**Single layers: selection by electron affinity**

This section searches 11 single layers for a crystal with an electron affinity of 5.16 eV, allowing a deviation of 0.10 eV. Calculations with LDA in Quantum ESPRESSO 7.5 are carried out for one candidate after another. All structures had first been relaxed using r2SCAN+rVV10, and these calculations start from the relaxed geometries. For each candidate, the band gap has already been calculated. These values are given in the table that follows.

| candidate | band gap (eV) |
|---|---|
| Ge2Sb2S5 | 0.572 |
| Ge2Sb2Se5 | 0.511 |
| BN | 4.575 |
| PbO | 2.324 |
| CrBr3 | 1.312 |
| Ge2TeSe | 0.898 |
| B2O3 | 5.161 |
| WTe2 | 1.051 |
| SnSb2Te4 | 0.574 |
| GeS | 1.569 |
| PbIF | 2.123 |

Among single layers, a larger band gap has mostly gone with a smaller electron affinity in earlier results, and the search makes use of this.

The calculation for Ge2TeSe, the first candidate, gives 3.72 eV.

The result lies below the target, so the search turns to Ge2Sb2S5, whose band gap of 0.572 eV is smaller. Its calculated value is 5.15 eV.

That result is within the tolerance, so this is the crystal that was sought.